### Finding the biaxial strain in the (100) plane that sets the mean nearest-neighbour distance of LaGaAs (I-4m2)

For LaGaAs (I-4m2), we search for the biaxial strain in the (100) plane that gives a mean nearest-neighbour distance of 2.7453 Å within 0.0010 Å. The runs use PET-OMat-S in UPET. Calculations are available only at -3, -2, -1 and 0 %.

The search begins at 0 %, with a result of 2.7625 Å. So far the value is too high. The next setting is −1 %, chosen because stretching a crystal usually moves its atoms apart. It gives 2.7533 Å. A linear estimate from the last two runs gives about −1.9 %. We run at −2 %, the closest setting, and obtain 2.7447 Å. The tolerance is met, and the search ends here.